**Search over biaxial strain in the (0001) plane for a chosen minimum direct gap of WMo3S8 (P-6m2)**

The question here is which biaxial strain in the (0001) plane brings the minimum direct gap of WMo3S8 (P-6m2) to 2.23 eV, within 0.02 eV. I ran HSE06@PBE in GPAW to find it. The crystal structures were relaxed beforehand with rVV10, not with the method used here. The available runs cover -2.4, -1.6, -0.8 and 0 % and nothing in between.

The first run, at 0 %, gives 2.09 eV. My first run used a setting at one end of the available range, and the value came out too low. That left only the settings on one side. I ran -0.8 % next, and it gave 2.19 eV. The value moved toward the target but not enough, so I try -2.4 %, further along. It gives 2.40 eV. The target sits between the values at -2.4 % and -0.8 %. At -1.6 %, in between, I get 2.30 eV. This search has no successful setting. Between the neighbouring settings -1.6 % and -0.8 % the result passes the target of 2.23 eV, but neither run lands within the tolerance. I record -0.8 %, at 2.19 eV, as the closest. A straight line between the two results crosses the target at about -1.09 %.